# Finding a crystal with a given mean nearest-neighbour distance among crystals of space group Pm

The target is a mean nearest-neighbour distance of 1.811 Å, with a tolerance of 0.030 Å. There are 12 crystals of space group Pm to choose from. We calculate them one at a time, with LDA in SIESTA.

We already know the mean atomic mass of each candidate. They are shown in the table below.

| candidate | mean atomic mass (u) |
|---|---|
| NiCu2Sn | 76.1 |
| Si3Sn3N8 | 39.5 |
| ZrWMo2Te6Se2 | 115.9 |
| Ru3Mo3P2 | 81.6 |
| CuGeSeS | 61.8 |
| AgB3P3 | 33.3 |
| CoNi2PdGe4 | 71.7 |
| Zn5HgTe6 | 107.8 |
| Mg2GaIn2Hg | 91.4 |
| Al3Cu4Ru3 | 63.8 |
| Ni2Pt2SiGe3 | 94.2 |
| In4SbAs2N | 93.1 |

Earlier work on crystals of space group Pm gives us a hint. If the mean atomic mass is higher, the mean nearest-neighbour distance is mostly larger as well. We follow this hint when choosing.

Our first choice is Ni2Pt2SiGe3. For it we obtain 2.379 Å. This result is too high. So we pick a crystal with a lower mean atomic mass. We choose Si3Sn3N8, whose mean atomic mass is 39.5 u. It gives 1.817 Å. So this crystal matches the target of 1.811 Å. We can stop the search now.